## Finding a crystal with a chosen minimum direct gap among crystals that contain sulfur

This section records a search among 10 crystals that contain sulfur for one with a minimum direct gap of 0.9 eV, with a tolerance of 0.1 eV. Candidates are calculated one after another with PBE+U using SIESTA 5.4.2. The table below gives the volume per atom of each candidate, taken from earlier calculations.

```
candidate	structure	volume per atom (Å³)
ZrHf2TiS8	I-4	20.59
Ge2SnS2O4	P1	18.34
Na2H2SO	Pm	14.99
NbVS5	Pmn2_1	29.14
Li2H2SO	Pm	11.42
Mg2CrSO8	Amm2	12.17
Ta3VS10	Amm2	28.20
WSO6	P4mm	12.87
ZrGe2S2O4	P1	18.09
TiGe2S2O4	P1	18.23
```

Previous work on crystals that contain sulfur shows that a larger volume per atom usually goes with a smaller minimum direct gap. Within crystals that contain sulfur, this serves as a guide when choosing which candidate to calculate. The first calculation, for NbVS5, yields 0.7 eV. Since the result falls short of the target, ZrHf2TiS8 is chosen next for its smaller volume per atom of 20.59 Å³. Its value is 0.9 eV. Being within the tolerance, this crystal satisfies the search, and no further candidates are examined.